### Selecting one of the films with (11-20) faces by its ionisation energy

This experiment searches 11 films with (11-20) faces for an ionisation energy of 5.16 eV, with a tolerance of 0.03 eV. The ionisation energy of each candidate is obtained separately with PBE+D3(BJ) in GPAW 26.7.0. No relaxation was performed at this stage. The structures had already been relaxed with PBE. Earlier calculations give the following values of band gap for the candidates.

```
candidate          crystal structure                    film  band gap (eV)
CdSnP2(11-20)                    R3m                   4.2 Å            1.4
CaClF(11-20)                P6_3/mmc                   7.8 Å            5.3
ZnBeTeS(11-20)                   R3m                   5.9 Å            1.9
GaInSbP(11-20)                   R3m                   8.6 Å            0.9
Al5B5Sb2N8(11-20)                  –  7 Å, Sb at the surface            1.1
Li4CdP2(11-20)                  R-3m                  10.9 Å            0.9
Ga2PN(11-20)                     R3m                   5.3 Å            0.7
Al2PN(11-20)                    P3m1                   7.0 Å            1.5
Be3Se2O(11-20)                     –  11 Å, O at the surface            3.2
MgSnAs2(11-20)                     –  9 Å, As at the surface            0.6
In4CdAs4S(11-20)                 R3m                   8.7 Å            0.9
```

Within films with (11-20) faces, the band gap and the ionisation energy have so far tended to rise together, those with a larger band gap mostly having a higher ionisation energy. This informs the selection. The first candidate is Li4CdP2(11-20), and its ionisation energy comes out at 4.25 eV. Since the value lies below the target, Be3Se2O(11-20) is chosen for its larger band gap of 3.2 eV. Its result is 5.17 eV. The result matches the target of 5.16 eV, so this crystal is the one looked for, found after two runs.